The biaxial strain in the (0001) plane is varied until the mean nearest-neighbour distance of LiHF2 (R-3m) equals 1.3691 Å to within 0.0006 Å. Each run is a calculation with PET-OMat-S in UPET 0.3.1. The set of admissible settings is restricted to -2, -1, 0, +1 and +2 %.

An initial calculation at 0 % yields 1.3722 Å. The present value is too high. As stretching a crystal usually moves its atoms apart, the appropriate next setting is -1 %. The calculation at this setting gives 1.3693 Å. This result is within the tolerance, and the search ends after two runs.